This section searches 8 single layers for a crystal with an effective hole mass of 0.436 mₑ, allowing a deviation of 0.020 mₑ. Calculations with PBE+D3(BJ) in VASP are carried out for one candidate after another.

For each candidate, the band gap has already been calculated. These values are given in the table that follows.

```
candidate    band gap (eV)
InTeI                  1.3
ScNbBr2N2              0.9
SiPbCS                 0.5
ZrHf4Se10              0.5
SrH4O3                 4.4
ScSb3Te4Se2            0.8
BiTeCl                 1.8
BiSb5Te9               0.8
```

For single layers, earlier results show a general trend: where the band gap is larger, the effective hole mass is mostly larger. This trend guides the choice. The calculation for InTeI, the first candidate, gives 0.790 mₑ. The value exceeds the target. The next choice is SiPbCS, which has a smaller band gap of 0.5 eV, and the calculation gives 0.454 mₑ. That result is within the tolerance, so this is the crystal that was sought.